### Steering WMoTe2Se2 (P3m1) towards a target lattice parameter c through the pressure

We set out to find which pressure gives WMoTe2Se2 (P3m1) a lattice parameter c of 13.1341 Å, within 0.0100 Å, by calculating with PBE+D3(BJ) in VASP. The calculations can only be run at a fixed set of settings, however: 0, 0.5, 1 and 1.5 GPa.

The first run, at 0 GPa, gives 13.2026 Å.

So far the value is too high. Since pressure usually shortens the lattice parameters, the next setting to try is 0.5 GPa, which gives 13.1292 Å.

The result is within the tolerance, so the search finishes after two runs.

To hit 13.1341 Å exactly, interpolation between the runs suggests a setting of about 0.467 GPa.